### Searching crystals that contain molybdenum for a target density of states near the Fermi level

Which of 9 crystals that contain molybdenum had a density of states near the Fermi level of 0.34 states/eV per atom, within 0.02 states/eV per atom? To find out, we calculated the density of states near the Fermi level of one candidate at a time, using MS2 in VASP. Before these calculations, the crystal structures had been relaxed with PBEsol. We already had the mean atomic mass of all candidates, as shown in the table below.

```
candidate           mean atomic mass (u)
NbCo4Mo (F-43m)                     70.8
MoN (P6_3/mmc)                      55.0
Fe2NiMo2Si4 (P3m1)                  52.7
NbWMo5 (Fmm2)                      108.1
ZrMoN2 (P-3m1)                      53.8
MoP2 (C2/m)                         52.6
RhIr2Mo (P3m1)                     145.8
CrAl8Mo (C2/m)                      36.4
NiIr2Mo2Si4 (P3m1)                  83.0
```

From earlier results we knew that, for crystals that contain molybdenum, the density of states near the Fermi level mostly rose with the mean atomic mass. So when we needed a higher density of states near the Fermi level, we looked at candidates with a higher mean atomic mass. We began with NbWMo5 and obtained a density of states near the Fermi level of 0.50 states/eV per atom. The last value was too high, so we looked for a lower mean atomic mass. With 70.8 u, NbCo4Mo fit, and it gave 1.58 states/eV per atom. The result for NbCo4Mo moved away from the target, against the rule of thumb. So the mean atomic mass was not all that mattered. We continued the search. We were above the target. Following the rule of thumb, we tried CrAl8Mo, whose mean atomic mass of 36.4 u is lower. The result was 0.33 states/eV per atom. This crystal met the target of 0.34 states/eV per atom within the tolerance, so we stopped.